This section searches 9 crystals that contain aluminium for a formation energy of -0.624 eV/atom, with a tolerance of 0.050 eV/atom. The formation energy of each candidate is computed in turn with ABINIT 10.8.3 at the PBEsol level. The following table gives the mean nearest-neighbour distance of every candidate. These values come from earlier calculations.

```
candidate,mean nearest-neighbour distance (Å)
TiAlWMo (F-43m),2.7081
Al3GaInAs5 (Cm),2.4688
Al6MoO12 (R-3),1.8648
AlAg2BS4 (I-4),2.1186
AlGaIn2Sb4 (P-4m2),2.7089
Al2CuRh (Heusler),2.5713
AlGe (Cmmm),2.8187
HfNbAlC (P-3m1),2.3740
GaAl3N4 (Pm),1.9005
```

The choice was guided by earlier results for crystals that contain aluminium, in which a larger mean nearest-neighbour distance mostly comes with a higher formation energy.

Starting with Al3GaInAs5, the calculated formation energy is -0.356 eV/atom. Because the result is too high, HfNbAlC is calculated next, as its mean nearest-neighbour distance of 2.3740 Å is smaller. It gives -0.657 eV/atom. With this result the search is complete: this crystal is the one required.